GaInAs2 (R3m): adjusting the share of In replaced by Al to reach a set lattice parameter c

For GaInAs2 (R3m), we look for the share of In replaced by Al at which the lattice parameter c comes to 20.0601 Å, allowing a deviation of 0.0400 Å. Each run uses PBEsol in VASP 6.6.1. Calculations are available only at the following settings: 0, 25, 50, 75 and 100 %.

At 25 %, the first result is 20.2331 Å. The value is too high, but one result does not show the direction. A second run at 0 % gives 20.4381 Å. Drawing a straight line through the last two points gives an estimate of about 46 %. We run the nearest setting, 50 %, and get 20.0332 Å. With this result inside the tolerance, the search ends after three runs.